Finding the pressure that gives ScInN2 (P4/mmm) a target lattice parameter a

The aim of this search is to find the pressure at which the lattice parameter a of ScInN2 (P4/mmm) reaches 3.170 Å, within 0.003 Å. Each run is an LDA calculation in GPAW. No run can be made at settings other than 0, 3, 6 and 12 GPa.

The search starts at 0 GPa, where the result is 3.185 Å. A result that is too high can be corrected with a known relation, namely that pressure usually shortens the lattice parameters. Following it, the search continues at 6 GPa, which gives 3.157 Å. From the last two runs, a linear estimate puts the target at about 3.2 GPa. The run is made at 3 GPa, the nearest available setting, and gives 3.171 Å. With this result inside the tolerance, the workflow stops, having used three runs in total.